We determine, with PBE calculations in CP2K, the strain along [010] under uniaxial stress that brings the effective hole mass of Si2GeN4 (P2_1/m) to 1.051 mₑ within 0.005 mₑ. The crystal structures were relaxed beforehand with PBEsol. The available settings are limited to -1, 0, +1 and +2 %.

The search begins at +1 %, with a result of 1.064 mₑ. Being above the target, this result alone does not show which way to move. A run at +2 % gives 1.049 mₑ. The result lies within the tolerance, so the search stops here. Exactly 1.051 mₑ would require about +1.87 %, as interpolation between the runs shows.